### Strain along [0001] under uniaxial stress needed for a target mean nearest-neighbour distance in Al3Ga2As2P3 (R3m)

Target: mean nearest-neighbour distance of Al3Ga2As2P3 (R3m) at 2.4083 Å ± 0.0010 Å. Variable: strain along [0001] under uniaxial stress. Method MACE-MPA-0, program MACE 0.3.16. Runs are available only at 0, +0.75, +1.5 and +2.25 %.

Start at +2.25 %. Result: 2.4210 Å. +1.5 % was chosen next because stretching a crystal usually moves its atoms apart and the value so far is too high. It gives 2.4162 Å.

From a linear fit to the last two runs, target near +0.27 %. Closest setting 0 % gives 2.4049 Å. A line through the last two results gives about +0.45 %. Nearest setting is +0.75 %, result 2.4104 Å. The two neighbouring settings 0 % and +0.75 % bracket the target of 2.4083 Å, yet both results are outside the tolerance, so the search stops here. Nearest result: 2.4104 Å, for +0.75 %. Linear estimate of where the target would be reached: +0.46 %.